### A computational search of crystals of space group Cm that contain sulfur for a specified minimum direct gap

The minimum direct gap is to be calculated, candidate by candidate, for 12 crystals of space group Cm that contain sulfur until one matches 2.44 eV within 0.06 eV. All runs use PBE0@PBE in GPAW. These calculations start from structures relaxed with PBE+D3(BJ).

Each candidate's mean atomic mass, known in advance, is given in the table.

```
candidate    mean atomic mass (u)
W3MoSe4S4                   90.97
Sn4Se3S5                    72.67
Al3Se2S                     45.16
Bi2Sb2Te3S3                114.05
GaInSeS                     73.89
W4Se7S                     110.02
W4SeS7                      86.56
WMoSeS3                     75.82
In2Sb2Te3S3                 95.21
Hf3Se2S4                    91.29
ZrHf2Se4S2                  92.02
Ga3Se2S                     66.53
```

For crystals of space group Cm that contain sulfur, a smaller minimum direct gap has mostly been found together with a higher mean atomic mass, and the selection relies on this. For Sn4Se3S5, the first candidate, the minimum direct gap comes out as 2.37 eV. This is too low, so a crystal with a lower mean atomic mass follows: Ga3Se2S, with 66.53 u. It gives 2.48 eV. This crystal meets the target of 2.44 eV within the tolerance, so the search stops here.